### A search through single layers for a wanted work function

Which of 11 single layers has a work function of 5.169 eV, within 0.050 eV? To answer this, the work function was calculated one candidate at a time using PW91 in VASP 6.6.1. Earlier calculations provide the mean nearest-neighbour distance of all the candidates, and these values are collected in the following table.

\begin{tabular}{lr}
\hline
candidate & mean nearest-neighbour distance (Å) \\
\hline
NbMoS4 & 2.4346 \\
VTe2 & 2.7045 \\
VS2 & 2.3535 \\
TiTe2 & 2.7821 \\
Ge2P2Te & 2.4498 \\
HfSnSe4 & 2.7042 \\
ReTe2 & 2.7109 \\
CrTe2 & 2.7004 \\
HfTe2 & 2.8997 \\
NbWSe2S2 & 2.4882 \\
NbTe2 & 2.8162 \\
\hline
\end{tabular}

Earlier results for single layers show that those with a larger mean nearest-neighbour distance mostly have a smaller work function, and this trend was used to guide the choice of candidates.

The search begins with NbTe2, for which the calculation gives 4.684 eV. The value is below the target, so the search moves to a candidate with a smaller mean nearest-neighbour distance. This is CrTe2, whose mean nearest-neighbour distance is 2.7004 Å, and it gives 5.180 eV. That is within the tolerance, which identifies this crystal as the one being searched for.